Goal: among 13 crystals that contain silicon, find one with a minimum direct gap of 2.39 eV within 0.20 eV. The minimum direct gap is computed with r2SCAN in GPAW for one candidate after another.

Earlier calculations give the formation energy for each candidate, as follows.

<table>
<tr><th>candidate</th><th>structure</th><th>formation energy (eV/atom)</th></tr>
<tr><td>MgZnSi2O6</td><td>C2/c</td><td>-2.72</td></tr>
<tr><td>HfSiO4</td><td>P-6m2</td><td>-3.16</td></tr>
<tr><td>Si2Ge3Sn</td><td>I-4m2</td><td>0.07</td></tr>
<tr><td>Si5Sn</td><td>Imm2</td><td>0.07</td></tr>
<tr><td>Zn4SiGeO8</td><td>I-4</td><td>-1.96</td></tr>
<tr><td>ZrSiPb2O6</td><td>Amm2</td><td>-2.44</td></tr>
<tr><td>ZrHf2SiO8</td><td>Pm</td><td>-3.39</td></tr>
<tr><td>ZrSi2N4</td><td>P2_1/m</td><td>-1.25</td></tr>
<tr><td>Si7Ge</td><td>P-43m</td><td>0.01</td></tr>
<tr><td>Hf2SiSnO8</td><td>I-4m2</td><td>-2.96</td></tr>
<tr><td>Si5Ge7P16</td><td>P1</td><td>0.07</td></tr>
<tr><td>TiSi3C4</td><td>P3m1</td><td>-0.25</td></tr>
<tr><td>Ti3SiC4</td><td>P-43m</td><td>-0.22</td></tr>
</table>

Earlier results for crystals that contain silicon show that those with a higher formation energy mostly have a smaller minimum direct gap. This relation guides the choice among the candidates.

1. For MgZnSi2O6, the first candidate, I get 4.90 eV.
2. Since the result is above the target, I picked a crystal with a higher formation energy: TiSi3C4, at -0.25 eV/atom. It gives 1.61 eV.
3. From the last two runs, a straight line reaches the target at a formation energy of about -0.84 eV/atom. I took ZrSi2N4 (-1.25 eV/atom), the nearest one left, and got 2.30 eV.

The result meets the target value 2.39 eV, so this is the crystal I was looking for.